This search finds the pressure for which the maximum zone-centre phonon frequency without LO shift of B2AsN (P-4m2) equals 873 cm⁻¹ within 1 cm⁻¹. Calculations: LDA, VASP. The search is limited to 0, 2, 4 and 8 GPa. Runs at other settings are not possible.

Starting at 0 GPa yields 849 cm⁻¹.

The first run used an end setting and gave a value that was too low. Only settings on one side remain. The next is 2 GPa, which gives 856 cm⁻¹.

A linear estimate from the last two runs points to about 6.9 GPa. We run the nearest setting, 8 GPa, and get 873 cm⁻¹.

This is within the tolerance, so the search ends.